**Which of the crystals that contain tin has the wanted maximum zone-centre phonon frequency without LO shift**

I looked for a maximum zone-centre phonon frequency without LO shift of 661.80 cm⁻¹, within 20.00 cm⁻¹, among 13 crystals that contain tin. Each candidate was calculated in turn, using PET-MAD-S 1.6 in UPET 0.3.1. Below is what earlier calculations give for the bulk modulus of each candidate.

```
candidate        bulk modulus (GPa)
Ge3Sn5C2 (Cm)                 65.01
Si11Sn (P3m1)                 81.63
Si5GeSnC5 (Cm)               172.14
Sn2Bi2Te5 (Cm)                28.63
HfSnC2 (P-4m2)               143.82
Sn2SN (P4/mmm)                73.32
Ge4SnPb3 (P3m1)               46.90
SiSn2Pb (P-4m2)               44.41
SnPb6Se7 (R-3m)               47.30
GaCu6Sn (Pmm2)               117.89
Cs2SnI6 (Fm-3m)               10.03
Si12Ge3Sn (R3m)               79.62
TlCuSn2P4 (I-4)               68.17
```

Earlier results help here. For crystals that contain tin, those with a higher bulk modulus mostly show a higher maximum zone-centre phonon frequency without LO shift. So the bulk modulus guides the search.

The first candidate was Ge3Sn5C2. Its maximum zone-centre phonon frequency without LO shift came out at 566.94 cm⁻¹. That falls short. A crystal with a higher bulk modulus should help, so I ran Si11Sn, whose bulk modulus is 81.63 GPa. It gave 498.82 cm⁻¹. The rule of thumb failed for Si11Sn. Its result moved away from the target, so bulk modulus doesn't decide everything. The search went on. Since the value is too low, we choose GaCu6Sn, whose bulk modulus is higher, at 117.89 GPa. Its result is 226.52 cm⁻¹. The result for GaCu6Sn moved away from the target, against the rule of thumb. So bulk modulus isn't all that counts. I carried on with the search. Since the value is too low, the next candidate is Si5GeSnC5, with a higher bulk modulus of 172.14 GPa. Its result is 815.15 cm⁻¹. A linear estimate from the last two results points to a bulk modulus near 158.01 GPa. The closest remaining candidate is HfSnC2 (143.82 GPa). The result was 660.21 cm⁻¹. This one fits, so I stopped here.